I want the biaxial strain in the (0001) plane at which the band gap of WMoS4 (P-6m2) reaches 0.722 eV, within 0.009 eV. I calculate it with LDA in GPAW 26.7.0. Runs are possible at -2, -1, 0, +1 and +2 % only.

Starting point +2 %. Result: 0.557 eV. I started at one end of the available settings and the value was too low. Every remaining setting lies on one side. With 0 % the value is 0.739 eV.

The target lies between the results at 0 % and +2 %, so I try +1 %. It gives 0.717 eV. This result is within the tolerance, so no further runs are needed.